Which strain along [100] under uniaxial stress gives Si5Ge3 (Pm) the required mean nearest-neighbour distance

The task is to find the strain along [100] under uniaxial stress at which the mean nearest-neighbour distance of Si5Ge3 (Pm) reaches 2.424 Å, within 0.001 Å. GFN1-xTB calculations in tblite 0.8.0 provide the answer. The setup permits calculations at -2.4, -1.6, -0.8 and 0 % and at no other settings.

A first calculation at 0 % returns 2.440 Å.
The current result is too high, and stretching a crystal usually moves its atoms apart. The search therefore tries −0.8 % next and obtains 2.434 Å.
A straight line through the last two runs reaches the target at about −2.13 %. The nearest available setting is −2.4 %, which gives 2.424 Å.
That meets the target of 2.424 Å within the tolerance, and the search stops.

The table below lists every run described above, in the order we made them.

| strain (%) | mean nearest-neighbour distance (Å) |
|---|---|
| 0 | 2.440 |
| −0.8 | 2.434 |
| −2.4 | 2.424 |